## Adjusting strain along the line at right angles to a shortest lattice vector under uniaxial stress to obtain a given electron affinity for SnBiSbTe4 (single layer)

The question is at which strain along the line at right angles to a shortest lattice vector under uniaxial stress the electron affinity of SnBiSbTe4 (single layer) reaches 4.45 eV, within 0.01 eV. I answer it with PBE calculations in VASP 6.6.1. The protocol allows runs at 0, +1, +2 and +3 % and at no other settings.

My first calculation is at 0 %, with a result of 4.40 eV. +1 % is my second choice: the first run sat at one end of the available settings and returned a value that was too low, so the remaining options all lie on one side. The run with +1 % gives 4.45 eV. With this the target is met, and I close the search after two runs.